**Finding a wanted Debye temperature among crystals of space group P1**

My question here is which of 11 crystals of space group P1 reaches a Debye temperature of 663.2 K, with a tolerance of 20.0 K. I answered it by calculating candidates one after another with PET-MAD-S 1.6 in UPET.

The following table shows the mean atomic mass for each candidate, known in advance.

<table>
<tr><th>candidate</th><th>mean atomic mass (u)</th></tr>
<tr><td>AlGa2InSb3P</td><td>85</td></tr>
<tr><td>Zn2Sn2SbAsP2</td><td>78</td></tr>
<tr><td>Si5C7</td><td>19</td></tr>
<tr><td>Al2GaInSbAs3</td><td>73</td></tr>
<tr><td>Ta2NbW3C5</td><td>97</td></tr>
<tr><td>Zn2Si2SbAsP2</td><td>56</td></tr>
<tr><td>Al4B2P5N</td><td>25</td></tr>
<tr><td>Zn2Ge2SbAsP2</td><td>67</td></tr>
<tr><td>Zn2Pb2SbAsP2</td><td>100</td></tr>
<tr><td>Zn4SiGeSn2N8</td><td>44</td></tr>
<tr><td>Sc4AlGa2BN8</td><td>29</td></tr>
</table>

Earlier results for crystals of space group P1 show that those with a higher mean atomic mass mostly have a lower Debye temperature. I use this to guide the choice of the next candidate.

For Ta2NbW3C5, the first candidate, I obtain 472.6 K.

The result is below the target. Moving to a lower mean atomic mass, I took Al2GaInSbAs3, at 73 u, which gives 294.4 K.

The result for Al2GaInSbAs3 does not follow the rule of thumb and lies further from the target. The mean atomic mass is therefore not the only factor, and I continue. Since the value falls short of the target, the next candidate should have a lower mean atomic mass. I chose Sc4AlGa2BN8 (29 u) and obtained 666.3 K.

The search is over: this is the crystal that meets the target of 663.2 K.